Looking for the thickness of a film with (010) faces that gives FeCo2Pt (C2/m) a net spin moment per atom of 1.597 μB (within 0.003 μB). Using LDA in VASP. We can compute at 3.9, 5.2, 6.4 and 7.7 Å and at no other settings.

First run at 5.2 Å: 1.634 μB. Too high. One run does not show which way to go. Second run at 3.9 Å: 1.690 μB. Wrong way. Tried the other side, at 6.4 Å: 1.598 μB. This is within the tolerance of the target. The search ends.